To find a crystal among 11 crystals that contain titanium whose density equals 4.387 g/cm³ within 0.200 g/cm³, we calculated the density candidate by candidate using r2SCAN+D3(BJ)-ATM in the unnamed plane-wave code.

The table below gives the known mean atomic mass for every candidate.

| candidate | structure | mean atomic mass (u) |
|---|---|---|
| ZrTi2NbSi6Ge2 | C222 | 49.5 |
| Ba2ZrTiO6 | P4/mmm | 51.0 |
| TiO2 | P4_2/mnm | 26.6 |
| Zr2TiZn3N6 | P31m | 42.5 |
| TiBr2F2 | Cmmm | 49.1 |
| Ti3IrSi4 | Pm | 56.0 |
| TiO2 | Fd-3m | 26.6 |
| SrCaTi2O6 | Amm2 | 31.9 |
| TiCl2F2 | Cmmm | 31.4 |
| Lu2Ti2O7 | Fd-3m | 50.7 |
| Sr2TiSnO6 | Pmm2 | 43.8 |

The choice of candidates was guided by earlier results for crystals that contain titanium, in which a higher mean atomic mass mostly goes together with a higher density.

The first candidate, TiO2 (Fd-3m), gives a density of 1.831 g/cm³. As the value lies below the target, the search continued with Zr2TiZn3N6, which has a higher mean atomic mass of 42.5 u and gives 6.050 g/cm³. As the value lies above the target, the search continued with SrCaTi2O6, which has a lower mean atomic mass of 31.9 u and gives 4.542 g/cm³. The crystal thus meets the target of 4.387 g/cm³ within the tolerance and is the one the search was aimed at.